The lattice parameter a of Si3N4 (Fd-3m) was to be brought to 7.664 Å, within 0.006 Å, by choice of the pressure. The runs used PET-OMat-S in UPET 0.3.1. No runs were possible between or beyond the listed settings, which were 0, 4, 8 and 16 GPa.

At 8 GPa, the first run gave 7.723 Å. So far the value had been too high. It is known that pressure usually shortens the lattice parameters. On that basis 16 GPa was chosen next, and it gave 7.663 Å. This was close enough to 7.664 Å, and the search was closed after two runs. Interpolation between the runs put the exact value of 7.664 Å at about 15.87 GPa.